Picking a crystal by density of states near the Fermi level among crystals of space group Pnma

Task: among 11 crystals of space group Pnma, find one with a density of states near the Fermi level of 0.537 states/eV per atom, within 0.010 states/eV per atom. Each candidate is calculated separately with LDA in FLEUR. The crystal structures were relaxed beforehand with r2SCAN, a different method from the one used for these values.

The following table gives the mean atomic mass, which is known in advance for all candidates:

| candidate | mean atomic mass (u) |
|---|---|
| RuSi | 64.6 |
| RhGe | 87.8 |
| PdGe | 89.5 |
| PtSi | 111.6 |
| HfSi | 103.3 |
| CoP | 45.0 |
| PdSn | 112.6 |
| NiGe | 65.7 |
| ZrTe | 109.4 |
| PtGe | 133.9 |
| TaSi | 104.5 |

Earlier results for crystals of space group Pnma show that those with a higher mean atomic mass mostly have a lower density of states near the Fermi level, and this guides the choice.

The first candidate is PtGe, with a density of states near the Fermi level of 0.258 states/eV per atom.

The result is too low, so the search moves to a lower mean atomic mass. For PdGe, with 89.5 u, the value is 0.273 states/eV per atom.

With the value below the target, CoP is chosen for its lower mean atomic mass of 45.0 u. It yields 0.545 states/eV per atom.

Here the search ends, since this is the crystal we wanted.